This search asks which of 11 crystals that contain lead has a volume per atom of 25.547 Å³ to within 0.600 Å³. Candidates are calculated one by one with vdW-DF-cx, using SIESTA. Each candidate's mean atomic mass is available in advance, as listed below.

| candidate | mean atomic mass (u) |
|---|---|
| HfPbN2 (P4/nmm) | 103.43 |
| Ca3PbO (Pm-3m) | 68.69 |
| YPbPS (P4/mmm) | 89.78 |
| Ge2Pb3C (I-4m2) | 129.81 |
| Pb2PH (P3m1) | 111.60 |
| TiTaPb2O6 (P4/mmm) | 73.92 |
| PbSnS2 (Pmc2_1) | 97.51 |
| HgPbS2 (R3m) | 117.98 |
| ZrNbPb2O6 (I4mm) | 69.45 |
| ZrTiPb2O6 (I4mm) | 64.95 |
| PbS (rock salt) | 119.63 |

Earlier results for crystals that contain lead show that those with a higher mean atomic mass mostly have a larger volume per atom. This guides the choice of candidates. For Ca3PbO, the first candidate, the volume per atom is 22.334 Å³. The result is below the target. Next is TiTaPb2O6, with a higher mean atomic mass of 73.92 u, which gives 12.831 Å³. The rule of thumb fails for TiTaPb2O6, whose result lies further from the target. So the mean atomic mass is only part of the story, and we go on. Since the value is too low, we move to PbS, which has a higher mean atomic mass (119.63 u). The result is 26.497 Å³. Linear estimation from the last two results points to a mean atomic mass of about 116.45 u. Next is HgPbS2, closest at 117.98 u, giving 30.451 Å³. With HgPbS2, we moved away from the target, which the rule of thumb did not predict. The mean atomic mass alone does not decide the outcome. The search continues. We need a lower value, so we choose PbSnS2 with its lower mean atomic mass of 97.51 u. It gives 25.183 Å³. So this is the crystal that matches the target of 25.547 Å³, and the search ends.